**Selecting a crystal by ionisation energy from films that contain gallium**

Among 9 films that contain gallium, we look for one whose ionisation energy equals 5.48 eV, within 0.10 eV, calculating one candidate after another with LDA in GPAW.

For each candidate, earlier calculations supply the mean nearest-neighbour distance, shown in the table that follows.

```
candidate,crystal structure,film,mean nearest-neighbour distance (Å)
GaCuSe2(110),I-42d,3.9 Å,2.324
Ga3AlAs4(010),Cm,7.9 Å,2.411
Ga2SbP(110),–,"8 Å, Sb at the surface",2.378
GaAlAs2(010),Cm,4.0 Å,2.382
Ga2GeTe(11-20),R3m,4.2 Å,2.468
RbGaF4(100),I-4m2,7.4 Å,1.992
AlGa4As5(010),Cm,4.0 Å,2.383
Ga2O3(0001),R-3c,9.0 Å,1.893
GaAs(110),Pa-3,12.2 Å,2.417
```

The search draws on earlier results for films that contain gallium, which show that a larger mean nearest-neighbour distance mostly comes with a lower ionisation energy.

The search begins with Ga2O3(0001). Its ionisation energy comes out at 7.40 eV. This is too high, so the next candidate has a larger mean nearest-neighbour distance: GaCuSe2(110), at 2.324 Å. It gives 5.77 eV. Joining the last two results by a straight line gives a mean nearest-neighbour distance of roughly 2.401 Å. We take Ga3AlAs4(010) (2.411 Å), the nearest candidate left, and obtain 5.48 eV. This crystal is the one the search looks for, so the search ends here.